At what pressure does the change in volume per atom of Co3RuSi8 (C2/m) reach -2.34 %, within 0.10 %? This is determined by calculations with PBE in CP2K 2026.2. Only the settings 1.5, 3, 4.5 and 6 GPa are available for runs.

The initial run at 3 GPa gives a value of -1.63 %. Too high. With one run only, the direction is unclear, and a second run at 4.5 GPa is made. It yields -2.38 %. Since this is within the tolerance, the search is closed, having taken two runs in total. By interpolation between the runs, the exact value of -2.34 % corresponds to about 4.42 GPa.